Determination of the biaxial strain in the (001) plane that gives Hf3Ti2TaN6 (C2/m) the required mean nearest-neighbour distance

At which biaxial strain in the (001) plane does Hf3Ti2TaN6 (C2/m) attain a mean nearest-neighbour distance of 2.10 Å, within a tolerance of 0.01 Å? Calculations with PET-OMAD-S in UPET 0.3.1 are used to answer this. The set of admissible settings is restricted to -4.5, -3, -1.5 and 0 %.

At −1.5 %, the starting point, the calculation returns 2.16 Å. The present value is too high. As stretching a crystal usually moves its atoms apart, the appropriate next setting is −3 %. The calculation at this setting gives 2.13 Å.

From the last two points, a linear estimate puts the target at roughly −4.5 %. Using −4.5 %, the nearest available setting, the calculation gives 2.10 Å. This result is within the tolerance, and the search ends after three runs.

The runs described above are listed below in the order in which they were performed.

```
strain (%)  mean nearest-neighbour distance (Å)
−1.5                                       2.16
−3                                         2.13
−4.5                                       2.10
```